The following question is considered: at which pressure is a density of 5.27 g/cm³ obtained for ScGaCu2O4 (P-3m1), within 0.02 g/cm³? It is answered by calculations with PBE in GPAW. The settings open to calculation are restricted to 0, 3, 6 and 12 GPa.

A value of 5.15 g/cm³ results from the first run, at 0 GPa. Because the current result is too low and pressure raises the density, the search proceeds to 6 GPa. The value found there is 5.36 g/cm³. A straight line through the last two runs reaches the target at about 3.4 GPa. The nearest available setting is 3 GPa, which gives 5.26 g/cm³. The tolerance is thereby met, and no further runs are needed.